We searched for the pressure that brought the volume per atom of Nb (bcc) to 17.327 Å³, within 0.080 Å³, using PET-OMat-S calculations in UPET. The available settings were 0, 5, 10, 15 and 20 GPa, and no runs were made at other values.

Starting at 0 GPa, the calculation returned 18.291 Å³. Because pressure lowers the volume per atom, a value that was too high pointed towards 5 GPa. The run at 5 GPa gave 17.786 Å³.

A straight line through the last two runs reached the target at about 9.5 GPa. The nearest available setting was 10 GPa, which gave 17.344 Å³. With this result inside the tolerance, the search was complete after three runs.